Our goal: tune the strain along [0001] under uniaxial stress until the maximum zone-centre phonon frequency without LO shift of Al2AsP (R3m) comes to 409 cm⁻¹, to within 1 cm⁻¹. Each run is a PBEsol calculation done in VASP 6.6.1. Keep in mind that runs are possible only at -0.5, 0, +0.5 and +1 %, and at no other setting.

Starting at 0 %, we get 416 cm⁻¹. The value is above the target, and one point doesn't show us the direction. A second run at -0.5 % gives 419 cm⁻¹.

A straight line through the last two runs reaches the target at about +1.17 %. The nearest setting we can use is +1 %, and it gives 410 cm⁻¹. This is close enough to 409 cm⁻¹, and we can stop after three runs.